We are looking among 13 crystals that contain germanium for one with a band gap of 1.1 eV, give or take 0.1 eV. Each candidate is calculated separately with LDA in SIESTA. The crystal structures were relaxed beforehand with PBE, a different method from the one used here.

We already have the mean atomic mass of each candidate, shown below.

| candidate | structure | mean atomic mass (u) |
|---|---|---|
| Si3GeSn4O16 | Pmm2 | 37.0 |
| Zr2SiGeO8 | Pmmm | 34.3 |
| Si8GeC7 | Pm | 23.8 |
| TiGe2 | Fddd | 64.4 |
| Si2GeN4 | P2_1/m | 26.4 |
| In2SiGeO7 | Imma | 40.2 |
| ZnGeN2 | P2_1/c | 41.5 |
| FeCo2Ge | Heusler | 61.6 |
| NiPtGe2 | P2_1/m | 99.8 |
| GeSn | R-3m | 95.7 |
| AuGe2SbTe5 | P3m1 | 122.4 |
| Hf2SiGeO8 | Pmmm | 48.8 |
| ZrHfGe2O8 | C222 | 45.2 |

We can use what is known for crystals that contain germanium. In earlier results, those with a higher mean atomic mass mostly had a smaller band gap, so that is how we pick. Starting with Si3GeSn4O16, we get 1.4 eV. Too high. We move to a higher mean atomic mass and take Hf2SiGeO8, with 48.8 u, which gives 1.0 eV. That matches the target 1.1 eV within the tolerance, so this is the crystal we wanted.